Target: an elastic constant C13 of 58.76 GPa, within 3.00 GPa. The candidates are 11 crystals of space group P-3m1. We run vdW-DF-C09 calculations in SIESTA, one crystal after another.

We already have volumes per atom for all candidates from earlier calculations. They are listed below.

\begin{tabular}{lr}
\hline
candidate & volume per atom (Å³) \\
\hline
CdAg2S2 & 19.2 \\
ZrSnTe4 & 30.7 \\
NiH2O2 & 7.2 \\
La2O3 & 16.0 \\
ZrSnSe4 & 25.4 \\
CdH2O2 & 9.5 \\
NbSn3S8 & 21.9 \\
HfSeS & 23.0 \\
PtSeS & 18.9 \\
Ag2PbS2 & 21.5 \\
NiRuBi2 & 20.2 \\
\hline
\end{tabular}

Among crystals of space group P-3m1, a larger volume per atom mostly goes with a lower elastic constant C13. This comes from earlier results. It helps us pick the next candidate.

1. Candidate 1 is NiRuBi2. It gives 92.39 GPa.
2. Since the value is too high, we look for a larger volume per atom. ZrSnSe4 has 25.4 Å³. It gives 17.62 GPa.
3. Drawing a straight line through the last two results gives a volume per atom of about 22.5 Å³. We pick HfSeS, whose volume per atom of 23.0 Å³ is closest. It gives 12.31 GPa.
4. HfSeS went the wrong way. The volume per atom alone does not decide the outcome. Since the value is too low, we look for a smaller volume per atom. Ag2PbS2 has 21.5 Å³. It gives 58.34 GPa.

The result is close enough to the target. So this crystal is the one we wanted.